Locating a crystal of required mean nearest-neighbour distance among crystals that contain titanium

The task is to find, among 14 crystals that contain titanium, one with a mean nearest-neighbour distance of 2.6351 Å ± 0.0300 Å. The candidates are calculated one after another with r2SCAN+SOC in the unnamed code.

The mean atomic mass of each candidate is known beforehand. The values are:

```
candidate    structure  mean atomic mass (u)
Zr4Ti4ZnAg3       I4mm                  78.8
Ti2GaN        P6_3/mmc                  44.9
Ti2Nb             Cmcm                  62.9
Ti3TaAl2N2        P3m1                  50.8
HfTi2WSi4           Pm                  71.3
HfTi3N4           Pmmm                  47.3
TiAu7Pt           Imm2                 180.2
Ti2AlRu           P3m1                  55.9
ZrTi2C3           Immm                  37.2
Ti2TaGe6          C222                  79.2
TiNbAlC          P-3m1                  44.9
Ti3VAl2N2         P3m1                  34.6
TiIn2           I4/mmm                  92.5
Ti7TaC4            R3m                  47.0
```

The choice is guided by a trend seen in earlier results for crystals that contain titanium: where the mean atomic mass is higher, the mean nearest-neighbour distance is mostly larger.

The search begins with TiAu7Pt, and the result is 2.7600 Å. This is too high, so a crystal with a lower mean atomic mass is taken next: TiIn2, with 92.5 u. It gives 2.9522 Å. The result for TiIn2 departs from the expected trend and takes the value away from the target, so the mean atomic mass cannot be all that matters. The search continues. A candidate with a lower mean atomic mass should bring the value down. The next one is Ti2AlRu, whose mean atomic mass is 55.9 u, and it gives 2.6358 Å. Since this value is within the tolerance of the target, the crystal is the one sought, found after three runs.